The task is to find, among 9 crystals of space group I-4, a crystal whose band gap is 7.72 eV to within 0.10 eV. I run PBE+D3(BJ) calculations in SIESTA for one candidate after another.

For each candidate, the mean nearest-neighbour distance is known from earlier calculations and is given here.

| candidate | mean nearest-neighbour distance (Å) |
|---|---|
| MgZnCd2Te4 | 2.7230 |
| SrLa4HgSe8 | 2.9681 |
| ZnIn2Se4 | 2.5415 |
| BPO4 | 1.4884 |
| In2CdTe4 | 2.8394 |
| Al2CdTe4 | 2.6750 |
| Ga2CdTe4 | 2.6918 |
| MgZnCdHgTe4 | 2.7238 |
| LiAlSi2N4 | 1.8020 |

I choose the next candidate using a trend from earlier results: in crystals of space group I-4, a larger mean nearest-neighbour distance mostly comes with a smaller band gap.

1. First I calculate Ga2CdTe4, which gives 1.12 eV.
2. The result lies below the target. Next I take BPO4, with a smaller mean nearest-neighbour distance of 1.4884 Å, and obtain 7.75 eV.

This is the crystal I was looking for, so the search ends here.